I am looking for a crystal among 11 crystals that contain sulfur whose elastic constant C13 is 16 GPa, within 1 GPa. Each candidate is calculated in turn with PBE+D3(BJ) in the unnamed code.

The formation energy of each candidate is known from earlier calculations and is listed below.

| candidate | structure | formation energy (eV/atom) |
|---|---|---|
| Zr2Se3S | P3m1 | -1.43 |
| ReMoSe2S2 | P3m1 | -0.55 |
| Hf2SeS3 | P3m1 | -1.60 |
| ReSeS | P3m1 | -0.26 |
| Al4Te2SeS | P3m1 | -0.48 |
| WMoSeS3 | P3m1 | -0.88 |
| Ta3NbSeS7 | P3m1 | -1.14 |
| Ti2SeS3 | P3m1 | -1.36 |
| WSnSeS3 | P3m1 | -0.43 |
| VSnS4 | P-3m1 | -0.67 |
| La4Te3S3 | R3m | -1.75 |

The choice is guided by earlier results for crystals that contain sulfur. In these, crystals with a higher formation energy mostly also have a higher elastic constant C13.

The first candidate is ReMoSe2S2, and its elastic constant C13 comes out as 26 GPa.

Since the value is too high, a lower formation energy is needed. Ti2SeS3 has -1.36 eV/atom and gives 13 GPa.

The last two results, on a straight line, call for a formation energy near -1.17 eV/atom. Ta3NbSeS7 comes closest with -1.14 eV/atom and gives 12 GPa.

The result for Ta3NbSeS7 moved away from the target, against the rule of thumb, so formation energy is not all that matters. The search continues. Since the value is too low, a higher formation energy is needed. WMoSeS3 has -0.88 eV/atom and gives 11 GPa.

The result for WMoSeS3 goes against the guide, so formation energy cannot be the only factor. The search continues from here. Since the value is too low, a higher formation energy is needed. VSnS4 has -0.67 eV/atom and gives 17 GPa.

The search is complete after five runs, since this crystal is the one that was looked for.